Here is the question. Which of these 13 crystals that contain tantalum has a formation energy of −2.704 eV/atom, within 0.100 eV/atom? We calculate the formation energy one candidate at a time, with LDA in VASP 6.6.1. One thing is known in advance: the mean atomic mass. This table gives it for each candidate.

\begin{tabular}{lrr}
\hline
candidate & structure & mean atomic mass (u) \\
\hline
ZrTaN2 & P-6m2 & 75.05 \\
TaNbO5 & I4mm & 50.55 \\
TaVO5 & I4mm & 44.56 \\
TaMoC2 & P-6m2 & 75.23 \\
Ta3WC4 & C2/c & 96.84 \\
ScTaV2Re2 & Imm2 & 116.70 \\
Ti2TaPd3Ge3 & Amm2 & 90.43 \\
NaTaO3 & R3c & 50.39 \\
TaInO4 & P2/c & 59.96 \\
TiTa3N4 & P-6m2 & 80.84 \\
TiTaW2Si4 & Pmm2 & 88.60 \\
Ta3SiGe2 & P-3m1 & 119.37 \\
TaNbWMo3 & Cmm2 & 124.26 \\
\hline
\end{tabular}

Earlier results give us a hint for crystals that contain tantalum. Those with a higher mean atomic mass mostly have a higher formation energy as well. We let this guide the choice.

We start with TaNbO5. The result is −2.931 eV/atom. The result is too low, so the next mean atomic mass should be higher. TaInO4 has 59.96 u. It gives −2.732 eV/atom. This is close enough to −2.704 eV/atom. So this crystal is the one we wanted.